**How the biaxial strain in the (0001) plane can be chosen to give WMo3S8 (P-6m2) a set band gap**

The question for WMo3S8 (P-6m2) is this: at which biaxial strain in the (0001) plane does its band gap come to 0.588 eV, within 0.007 eV? Calculations with LDA in FLEUR will tell us. The starting point for these calculations was a set of structures already relaxed with PBE+D3(BJ). The calculations, however, can be carried out only at -1, 0, +1 and +2 %, so any answer has to come from among these settings.

We begin at 0 %, where the calculation yields 0.703 eV.

This is too high, and a single run does not tell us which way to move, so we make a second run at +2 %. It gives 0.591 eV.

That falls within the tolerance, so no further runs are needed, and the search is complete after two runs.